Among 10 films with (11-20) faces, one with an ionisation energy of 5.9 eV to within 0.1 eV is sought. Candidates are calculated one after another, using PBEsol in VASP. For each candidate, the band gap from earlier calculations is given in the following table.

```
candidate	crystal structure	film	band gap (eV)
YNbSN2(11-20)	P-6m2	5.5 Å	1.1
AlIn3P4(11-20)	P3m1	10.2 Å	1.5
LuCuS2(11-20)	P3m1	3.8 Å	2.0
Al3Ga2Sb4P(11-20)	R3m	4.2 Å	1.4
BaSrPI(11-20)	R3m	6.9 Å	0.7
ScAl2P3(11-20)	P-6m2	3.6 Å	0.5
AlGa3AsP3(11-20)	R3m	7.8 Å	1.1
ZnSnN2(11-20)	P3m1	3.4 Å	0.9
AlGaAsN(11-20)	P3m1	7.1 Å	0.5
MgZn3CdSe5(11-20)	R3m	8.2 Å	1.9
```

Earlier results for films with (11-20) faces show that those with a larger band gap mostly have a higher ionisation energy. This guides the choice of candidates. For the first candidate, AlGaAsN(11-20), the ionisation energy comes out as 5.0 eV. The result is too low. The next candidate therefore has a larger band gap: YNbSN2(11-20), at 1.1 eV, which gives 5.4 eV. The last two results, taken on a straight line, reach the target at a band gap of approximately 1.8 eV. The candidate closest to this value is MgZn3CdSe5(11-20) (1.9 eV), for which the result is 5.9 eV. With this result the target of 5.9 eV is met within the tolerance, and the search among the crystals ends here.